The search covers 15 crystals that contain molybdenum, with the aim of finding a formation energy of -0.78 eV/atom (tolerance 0.02 eV/atom). Candidates were calculated one after another with r2SCAN+D3(BJ) in VASP.

The candidates and their volumes per atom, as obtained in earlier calculations, are as follows.

```
candidate    structure  volume per atom (Å³)
ReMoS4              Cm                17.731
Mo4Te5Se3           Pm                23.755
Mo4Te5S3            Pm                23.658
NbReMo2S8         Pmm2                17.902
Ta2MoSe4S2        P3m1                21.268
Mo4TeSe7            Cm                21.097
W3MoSe4S4           Pm                19.226
ReMoSe4         P2_1/m                20.768
WMo3S8              Pm                18.186
Re2Mo2Te5S3         Pm                22.868
Mo4Se7S           P3m1                20.112
WMoSe4            Amm2                20.529
HfMoS4           P-6m2                19.813
TiMoTe2Se2        P3m1                23.815
WMoSe4              Pm                20.526
```

Earlier results for crystals that contain molybdenum show that those with a larger volume per atom mostly have a higher formation energy. This trend guided the choice of candidates.

1. The calculation for WMo3S8, taken first, yields -0.85 eV/atom.
2. Too low. Moving to a larger volume per atom, the next candidate is W3MoSe4S4 (19.226 Å³), which yields -0.82 eV/atom.
3. A straight line through the last two results puts the target at a volume per atom of about 20.613 Å³. Of the remaining candidates, WMoSe4 (Amm2) (20.529 Å³) comes nearest and gives -0.68 eV/atom.
4. The linear estimate from the last two results is a volume per atom of about 19.598 Å³. The closest remaining candidate is HfMoS4, with 19.813 Å³, and it yields -1.27 eV/atom.
5. Linear estimate: a volume per atom of about 20.408 Å³. Nearest remaining candidate: WMoSe4 (Pm), with 20.526 Å³. Result: -0.68 eV/atom.
6. From a straight line through the previous two results, the target corresponds to a volume per atom of about 20.405 Å³. Mo4Se7S, at 20.112 Å³, is nearest among those left. Its result is -0.79 eV/atom.

This crystal meets the criterion, and the search stops here.